### Tuning the mean nearest-neighbour distance of TiO2 (I4_1/amd) by biaxial strain in the (001) plane

This page records a search for the biaxial strain in the (001) plane that brings the mean nearest-neighbour distance of TiO2 (I4_1/amd) to 1.972 Å (tolerance 0.002 Å), using PET-OMat-S as implemented in UPET. Calculations are available only at -1.6, -0.8, 0, +0.8 and +1.6 %.

The first run, at 0 %, gives 1.949 Å.

The result up to this point is too low. Given that stretching a crystal usually moves its atoms apart, the setting +0.8 % is taken next, and it gives 1.961 Å.

From a linear estimate based on the last two runs, about +1.53 % is expected to give the target. The calculation is therefore run at +1.6 % and returns 1.972 Å.

This value meets the target within the tolerance, and the search is therefore complete.